At what pressure does the maximum zone-centre phonon frequency without LO shift of ZrC (rock salt) come to 421 cm⁻¹ (within 1 cm⁻¹)? To find out, we ran r2SCAN calculations in the unnamed code. The available settings are 0, 2, 4 and 6 GPa, and no others can be run.

Our first run is at 0 GPa, with a result of 405 cm⁻¹.
The first run already used the setting at one end of the range, and the result came out too low. That leaves only the settings on one side, so the next run uses 4 GPa, which gives 420 cm⁻¹.
This is close enough to the target of 421 cm⁻¹, which ends the search after two runs.